Which shear strain between [100] and [010] gives Al4Ga2Sb3As3 (Cm) a minimum direct gap of 1.649 eV, within 0.010 eV? Runs with PBE0@PBE in GPAW are used to find it. The structures used here come from an earlier relaxation with PBEsol. Runs are available only at 0, +2.25, +4.5 and +6.75 %.

The first setting is +4.5 %. It gives 1.532 eV.

This lies below the target. A single run cannot show the trend, so the next run is at 0 %. The result is 1.655 eV.

This value lies close enough to the target of 1.649 eV. The search is complete.

Interpolation between the runs puts an exact 1.649 eV at about +0.22 %.